A formation energy of -1.80 eV/atom, to within 0.07 eV/atom, is sought among 12 crystals that contain zinc. One candidate at a time is calculated with PBEsol in Quantum ESPRESSO. Values of the volume per atom are available for all candidates from earlier calculations. They are set out in the following table.

| candidate | volume per atom (Å³) |
|---|---|
| Zn2SeS (P3m1) | 20.7 |
| ScZn2Se3F (P-6m2) | 17.1 |
| CaZn3O4 (P-43m) | 12.9 |
| HfZnO3 (R-3c) | 11.7 |
| Mn3Zn4Cu (Cmmm) | 12.6 |
| Ba3Sr3Zn2N6 (P-6) | 20.1 |
| ZnHg2Te3 (I-4m2) | 32.4 |
| MnZn5O6 (P3m1) | 12.0 |
| MgZnH2F2 (Cmmm) | 10.4 |
| ZnInPS (R3m) | 22.5 |
| MgZnGa4O8 (F-43m) | 10.4 |
| Mg2ZnCdO4 (P4mm) | 10.6 |

For crystals that contain zinc, a higher formation energy has mostly been found together with a larger volume per atom in earlier results, and candidates are chosen on this basis.

For HfZnO3, the first candidate, a formation energy of -2.70 eV/atom is calculated. The value falls short of the target. Next, Ba3Sr3Zn2N6 is chosen for its larger volume per atom (20.1 Å³), and -0.45 eV/atom is obtained. By a straight line through the last two points, the target lies near a volume per atom of 15.1 Å³. ScZn2Se3F, with 17.1 Å³, comes closest and gives -1.32 eV/atom. A straight line through the last two results puts the target at a volume per atom of about 15.4 Å³. Of the remaining candidates, CaZn3O4 comes nearest (12.9 Å³) and gives -1.79 eV/atom. The crystal looked for is thus identified, its result matching the target of -1.80 eV/atom.